Crystals of four elements: search by mean nearest-neighbour distance

We search 13 crystals of four elements for a mean nearest-neighbour distance of 3.002 Å within 0.030 Å, running PBEsol+U in the unnamed plane-wave code for one candidate after another. The table below lists the known mean atomic mass for every candidate.

```
candidate,mean atomic mass (u)
GdMgHgPt (F-43m),144
Sr2ZrTiO6 (Fm-3m),41
La2AlFeO6 (Fm-3m),46
Ca2CrWO8 (I-4m2),37
ZnAlInO4 (R3m),39
Zr2HfTiSe8 (P-4m2),87
ZrTiPb2O6 (Pmm2),65
Ba2ZrSnO6 (Fm-3m),58
Mg3Zn2CdSe6 (P31m),66
VPb2BiO6 (P4/mmm),77
BaCaHf2O6 (Fm-3m),63
BaCaZr2O6 (Fm-3m),46
AlGaCu2Te4 (I-4),92
```

Previous results for crystals of four elements show mean atomic mass and mean nearest-neighbour distance rising together in most cases, with a higher mean atomic mass usually paired with a larger mean nearest-neighbour distance. This guides the selection.

For La2AlFeO6, the first candidate, the calculated mean nearest-neighbour distance is 2.049 Å.

That is too low, so a crystal with a higher mean atomic mass comes next: GdMgHgPt, with a mean atomic mass of 144 u. It gives 2.985 Å.

This crystal meets the target of 3.002 Å within tolerance, so the search stops.